Starting from 11 films with (11-20) faces that contain tellurium, candidates were calculated one by one with LDA in SIESTA to find one with an electron affinity of 5.2 eV, within 0.1 eV. The crystal structures had been relaxed with PBEsol before these calculations.

Before the search, the band gap of each candidate was already known from earlier calculations:

| candidate | crystal structure | film | band gap (eV) |
|---|---|---|---|
| Zn4HgTe2Se3(11-20) | R3m | 8.3 Å | 1.5 |
| PdPtTe2(11-20) | R3m | 4.0 Å | 0.3 |
| Zn2TeS(11-20) | R3m | 8.1 Å | 2.1 |
| GeSnTeSe(11-20) | R3m | 6.3 Å | 0.4 |
| Hg3Te2Se(11-20) | P3m1 | 4.5 Å | 1.6 |
| CdHgTeS(11-20) | R3m | 6.6 Å | 1.2 |
| Zn4CdTe5(11-20) | R3m | 4.3 Å | 2.5 |
| YInTeSe(11-20) | R3m | 8.4 Å | 0.9 |
| Cd2TeSe(11-20) | P3m1 | 11.1 Å | 1.3 |
| PtTeS(11-20) | P3m1 | 3.8 Å | 0.7 |
| Mg2TeS(11-20) | P3m1 | 8.6 Å | 2.6 |

For films with (11-20) faces that contain tellurium, earlier results indicated that the electron affinity is mostly smaller where the band gap is larger. This was used to pick candidates.

The first calculation, for Zn4HgTe2Se3(11-20), gave an electron affinity of 4.0 eV.

The result was below the target, and the next candidate was chosen with a smaller band gap. This was PdPtTe2(11-20) (0.3 eV), which gave 5.2 eV.

This was the crystal that had been looked for, and the search ended after two runs.